Determination of the share of Pt replaced by Au that yields a prescribed mean nearest-neighbour distance in Pt2SnBi (P-6m2)

A sequence of runs with PBE in VASP is carried out to identify the share of Pt replaced by Au at which the mean nearest-neighbour distance of Pt2SnBi (P-6m2) equals 2.788 Å within 0.002 Å. The settings considered here are restricted to 0, 25, 50, 75 and 100 %.

Starting at 100 %, the calculation gives 2.877 Å. The first calculation used the setting at one end of the range and gave a value above the target. The search was accordingly restricted to the remaining side, where 75 % yielded 2.841 Å. The last step went in the right direction but not far enough, so 25 % is tried next. It gives 2.788 Å. The result is therefore sufficiently close to the target of 2.788 Å, and no further runs were needed.